# Screening crystals of space group Imm2 for a target mean nearest-neighbour distance

This entry searches 9 crystals of space group Imm2 for a mean nearest-neighbour distance of 2.092 Å within 0.020 Å, calculating one candidate at a time by PBE in CP2K. Each candidate's mean atomic mass is given below. These values are known before the search starts.

```
candidate    mean atomic mass (u)
VSi4SnC4                    33.00
HfTi2CN2                    52.37
SiGeSn2                     84.53
Si5Ge                       35.51
Ga2InAsP2                   65.19
Hf3Ge3N8                    61.82
Al2Ga3As3P2                 54.98
Al2GaSb2As                  73.69
ZrTiNbN3                    45.67
```

I choose candidates with the help of earlier results for crystals of space group Imm2: in these, the mean atomic mass and the mean nearest-neighbour distance mostly rise together, so a higher mean atomic mass points to a larger mean nearest-neighbour distance. Al2GaSb2As comes first and gives 2.566 Å. That is too high, so I turn to a crystal with a lower mean atomic mass: Si5Ge, whose mean atomic mass is 35.51 u. It gives 2.373 Å. To bring the value down I take VSi4SnC4, whose mean atomic mass of 33.00 u is lower. It yields 2.010 Å. The search ends without a match. From the results so far and the rule that guided the search, the wanted crystal should have a mean atomic mass between 33.00 u and 35.51 u, but none of the untried candidates falls in that range. The closest result was that of VSi4SnC4, at 2.010 Å.